Calculations with PBEsol in VASP were performed for one candidate at a time, to identify which of 14 crystals that contain selenium has a volume per atom of 25.46 Å³ within 0.60 Å³.

Known values of the mean atomic mass for the candidates are as follows.

| candidate | structure | mean atomic mass (u) |
|---|---|---|
| MnCrSeS | P3m1 | 54.49 |
| Be2TeSe | P-4m2 | 56.15 |
| Zn4CdTe2Se3 | R3m | 86.60 |
| Ta2Se5 | Pbam | 108.11 |
| Sr2HfSe4 | I4/mmm | 95.66 |
| Cd2TeSe | P6_3mc | 107.85 |
| HfSnSe2S2 | P1 | 86.54 |
| Pd4SeS7 | R3 | 60.76 |
| BeSe | wurtzite | 43.99 |
| In4HgSb4Se | Cm | 122.59 |
| PtSn3Te2Se3S3 | Pm | 94.96 |
| TaNbSe5 | P2/m | 95.53 |
| Sn6Te2Se3S | Pm | 103.04 |
| InSb2AsTe4Se2 | Imm2 | 110.16 |

Earlier results for crystals that contain selenium show that those with a higher mean atomic mass mostly have a larger volume per atom. This trend guided the choice of candidates. For InSb2AsTe4Se2, the first candidate, the calculated volume per atom is 27.42 Å³. Since the value exceeds the target, Sn6Te2Se3S was taken next because of its lower mean atomic mass of 103.04 u. The result is 27.39 Å³. The value lies above the target. PtSn3Te2Se3S3, whose mean atomic mass is lower at 94.96 u, was calculated next and gives 25.16 Å³. With this result within the tolerance, the search is complete. It required three runs.